This section asks which share of Ge replaced by Si gives Ge3Sn3N8 (Imm2) a formation energy of -0.239 eV/atom, within 0.020 eV/atom. Each run is a SevenNet-l3i5+D3(BJ) calculation in SevenNet. The calculations are limited to a fixed set of settings, namely 0, 33.3, 66.7 and 100 %.

At 33.3 %, the starting point, the result is -0.136 eV/atom. The value is above the target. One run alone cannot tell us the direction, so we try 66.7 % next and obtain -0.234 eV/atom. With the result inside the tolerance around the target of -0.239 eV/atom, the search is complete.